Using TPSS in VASP, we searched for the biaxial strain in its plane at which WMo2S6 (single layer) has a band gap of 1.329 eV, within 0.040 eV. We took the structures from earlier relaxations with PBE. Only 0, +1.2, +2.4 and +3.6 % are available as settings for the runs.

The run at +2.4 % gives 1.082 eV. The value falls short of the target. A second run at +3.6 % gives 0.849 eV. A straight line through the last two runs points to about +1.1 %. The run at +1.2 %, the nearest setting, gives 1.339 eV. The result is close enough to 1.329 eV, so no further runs were needed.